**Crystals of space group R-3m: search for a prescribed band gap**

Among 10 crystals of space group R-3m, which one has a band gap of 0.8 eV, to within 0.1 eV? Candidates are calculated one after the other with HSE06 in VASP.

The known values of mean atomic mass for the candidates are given below.

```
candidate  mean atomic mass (u)
CdCN2                      38.1
ScAuO2                     68.5
HgCN2                      60.2
MgZrN2                     35.9
NbAgN2                     57.2
Al4C3                      20.6
KN3                        20.3
NbAuN2                     79.5
ZnCN2                      26.4
YCuS2                      54.1
```

The selection of candidates is guided by earlier results for crystals of space group R-3m, in which a higher mean atomic mass mostly goes with a smaller band gap.

Al4C3 is taken as the first candidate. The calculated band gap is 2.2 eV. The value lies above the target. The search therefore moves to CdCN2, whose mean atomic mass of 38.1 u is higher, and obtains 3.6 eV. The result for CdCN2 moved away from the target, contrary to the rule of thumb, which shows that the mean atomic mass is not the only factor. The search continues. Being above the target, this result points to a crystal with a higher mean atomic mass. NbAuN2, whose mean atomic mass is 79.5 u, gives 0.8 eV. This is the crystal that was sought, and the search concludes here.